Finding the share of C replaced by Ge that gives SiC (wurtzite) a chosen volume per atom

The goal here is to find the share of C replaced by Ge at which SiC (wurtzite) has a volume per atom of 18.943 Å³, within 0.500 Å³. We answer this with mBEEF, using VASP. The runs can only be made at the following settings: 0, 16.7, 50, 83.3 and 100 %.

A first calculation at 0 % yields 10.245 Å³.
The first run used a setting at one end of the range, and its value came out too low. Only settings on one side remain, so the next run uses 50 %. It gives 14.729 Å³.
The last two runs define a straight line, which crosses the target at about 97 %. At 100 %, the nearest available setting, the result is 21.020 Å³.
If we draw a straight line through the last two results, it meets the target at roughly 83 %. We use the closest setting, 83.3 %, and obtain 18.778 Å³.
Since this is close enough to 18.943 Å³, the search is complete.